How to pick, from crystals of the NiAs type, a crystal with a chosen density

Using r2SCAN in VASP 6.6.1, we calculate the density of one candidate at a time, looking among 8 crystals of the NiAs type for one that gives 6.829 g/cm³ within 0.200 g/cm³. We already have the mean atomic mass for all the candidates, as listed here.

| candidate | mean atomic mass (u) |
|---|---|
| NbC | 52.46 |
| TaS | 106.50 |
| CoAs | 66.93 |
| FeP | 43.41 |
| TiAs | 61.39 |
| MgSe | 51.64 |
| RuAs | 88.00 |
| YS | 60.48 |

Earlier results for crystals of the NiAs type show that those with a higher mean atomic mass mostly have a higher density. We can use this to guide our choice. To begin, we take YS, which gives 4.641 g/cm³. Since the value falls short, we look for a higher mean atomic mass. RuAs has 88.00 u, and its result is 9.206 g/cm³. From a linear estimate through the last two points, the target lay near a mean atomic mass of 73.67 u. The nearest candidate left was CoAs, with 66.93 u. Its result was 8.277 g/cm³. We are above the target, so we go to TiAs, whose mean atomic mass of 61.39 u is lower. This gives 5.775 g/cm³. The search is now finished, and it has not found the crystal we were after. From the rule behind the search and the values computed so far, the mean atomic mass should fall between 61.39 u and 66.93 u. Checking the remaining candidates shows that none of them is in this range. The nearest result came from TiAs, at 5.775 g/cm³.